Finding the strain along [100] under uniaxial stress that gives Pb2TeS (P4/mmm) a chosen transverse strain

At which strain along [100] under uniaxial stress does the transverse strain of Pb2TeS (P4/mmm) reach -0.222 %, within 0.040 %? Calculations with LAK in VASP answer this. For this question the available settings are -1.5, -0.75, +0.75 and +1.5 %. No other values can be computed.

A first run is made at +1.5 %. It gives -0.427 %. Here the value is too low, and a crystal that is stretched in one direction usually shrinks across it. This points to +0.75 % as the next setting, which yields -0.214 %. This meets the target of -0.222 % within the tolerance, and no further runs are needed.